At which biaxial strain in the (001) plane does the density of FeCoNi2 (Pmm2) come to 8.818 g/cm³, within 0.010 g/cm³? Runs with MEAM in LAMMPS were made to find out. Only the settings -3, -2, -1 and 0 % were available for the runs.

The first run, at -1 %, gave 8.644 g/cm³. The value so far was too low. Since stretching a crystal usually lowers its density, the next run used -2 %, which gave 8.729 g/cm³. A straight line through the last two runs reached the target at about -3.0 %. The nearest setting available, -3 %, gave 8.817 g/cm³. The value lay within the tolerance, which ended the search.